Here we want to know what biaxial strain in the (001) plane brings the density of Hf2Ti2CN3 (Cm) to 9.787 g/cm³, within a tolerance of 0.020 g/cm³. Each step is a calculation with PET-MAD-S 1.6 using UPET. Before you choose, check which settings are available. The calculations exist only for -0.8, 0, +0.8 and +1.6 %.

The first calculation, at 0 %, gives 9.722 g/cm³. So far the value is too low. Since stretching a crystal usually lowers its density, the next setting should lie on the side this points to, so we try −0.8 %. It gives 9.831 g/cm³. No setting gives a result within the tolerance. The two neighbours −0.8 % and 0 % have results on either side of the target of 9.787 g/cm³, and −0.8 % is the closer of them with 9.831 g/cm³. A straight line between the two results would meet the target at about −0.48 %.